This search uses r2SCAN in the unnamed plane-wave code to find the share of Ba replaced by Ca at which BaTiO3 (cubic perovskite) reaches a density of 4.58 g/cm³ within 0.10 g/cm³. Keep in mind that the search is limited to the settings 0, 25, 50, 75 and 100 %, because runs can only be carried out at these.

We begin at 0 % and obtain 6.08 g/cm³. We started at the edge of the range of settings. That result was too high, which left only the settings on one side as candidates. Of these, 50 % came next, with a result of 5.07 g/cm³. A straight line through the last two runs reaches the target at about 74 %. The nearest available setting is 75 %, which gives 4.53 g/cm³. This result meets the target within the tolerance, so we stopped the search at this point.